Searching crystals that contain zinc for a wanted band gap

The goal is to find, among 10 crystals that contain zinc, one with a band gap of 1.551 eV to within 0.200 eV. We compute the band gap candidate by candidate, using HSEsol in VASP. For the structures, we used ones already relaxed with r2SCAN, a separate method from the one used here. Each candidate comes with a known mean atomic mass:

| candidate | structure | mean atomic mass (u) |
|---|---|---|
| Zn3AlInO6 | R3m | 39.4 |
| Mg3ZnTeSe3 | Imma | 62.9 |
| ZnHg2Te3 | Imm2 | 141.6 |
| Zn3HgSe2S2 | P3m1 | 77.3 |
| Mg3ZnCl8 | P1 | 35.2 |
| ZnSiO3 | R-3 | 28.3 |
| Zn3Te2Se | Imm2 | 88.4 |
| Zn5Cd3S8 | P3m1 | 57.5 |
| Mg6Zn2Te7Se | Imm2 | 78.0 |
| ZnCd4Se5 | I-4m2 | 91.0 |

Going by earlier results for crystals that contain zinc, those whose mean atomic mass is higher mostly have a band gap that is smaller. That steers the next pick.

The first candidate is Mg3ZnCl8, and it gives 6.268 eV. The result exceeds the target, and the search turns to a higher mean atomic mass. The choice is ZnCd4Se5, at 91.0 u, which yields 1.471 eV. This is the crystal that meets 1.551 eV, and we stop.